We want to find the share of As replaced by Sb at which the lattice parameter b of Ga2In2As3P (C2) reaches 6.1384 Å, within 0.0200 Å. We answer this with calculations using PET-MAD-S 1.6+D3(BJ) in UPET 0.3.1. The runs are limited to 0, 33.3, 66.7 and 100 %.

We start at 66.7 %. The result is 6.0426 Å. That is too low. To find out which way to go, we make a second run at 0 %. The result is 5.8160 Å. The last two runs give a linear estimate of about 95 %. The nearest available setting is 100 %. It gives 6.1439 Å. This is within the tolerance of the target, so the search ends.

Table of all runs, in the order they were carried out:

<table>
<tr><th>share replaced (%)</th><th>b (Å)</th></tr>
<tr><td>66.7</td><td>6.0426</td></tr>
<tr><td>0</td><td>5.8160</td></tr>
<tr><td>100</td><td>6.1439</td></tr>
</table>